We look for the shear strain between [100] and [001] at which Ba2TiNbO6 (P4/mmm) has a mean nearest-neighbour distance of 2.1879 Å. A difference of 0.0007 Å is allowed. The runs use PET-OMat-S in UPET 0.3.1. Only a fixed set of settings can be used. These are 0, +1.8, +3.6 and +5.4 %.

The first run, at 0 %, gives 2.2015 Å.

The first run already sat at an end of the range and came out too high. So the search can only move in one direction. We try +1.8 % next. It gives 2.1969 Å.

Fit a straight line to the last two points. It predicts the target at about +5.3 %. So we try +5.4 %, which gives 2.1880 Å.

It is within the tolerance. So three runs were enough to reach the target.